Screening crystals that contain barium by Debye temperature

We have 14 crystals that contain barium. We want one whose Debye temperature is 453 K, give or take 10 K. Candidates are calculated one by one with PBE in CP2K. The table shows the volume per atom for every candidate, taken from earlier calculations.

| candidate | structure | volume per atom (Å³) |
|---|---|---|
| BaSrHf2O6 | I-42m | 14.36 |
| BaSrZr2O6 | I-42m | 14.86 |
| BaRuO3 | cubic perovskite | 13.50 |
| BaSiO3 | Amm2 | 13.93 |
| BaLiH3 | cubic perovskite | 13.09 |
| Ba2TiTaO6 | Fm-3m | 13.64 |
| BaTiO3 | cubic perovskite | 13.19 |
| BaCa2Ti3O9 | Cmmm | 12.25 |
| BaVO3 | cubic perovskite | 12.63 |
| BaCa2AsP | P4mm | 36.62 |
| Ba2HfPbO6 | Fm-3m | 15.68 |
| BaSrTiSnO6 | Pmm2 | 13.86 |
| Ba2TiPbO6 | Fm-3m | 14.87 |
| BaTiS3 | R3m | 23.00 |

We use a rule from earlier results for crystals that contain barium. A larger volume per atom usually comes with a lower Debye temperature. This guides the choice.

First up is Ba2HfPbO6, with a result of 419 K. Too low. The next candidate should have a smaller volume per atom. We take BaSrTiSnO6 (13.86 Å³), which gives 503 K. A straight line through the last two results puts the target at a volume per atom of about 14.94 Å³. Of the candidates left, Ba2TiPbO6 comes nearest, at 14.87 Å³, and it gave 454 K. This is the crystal we were looking for.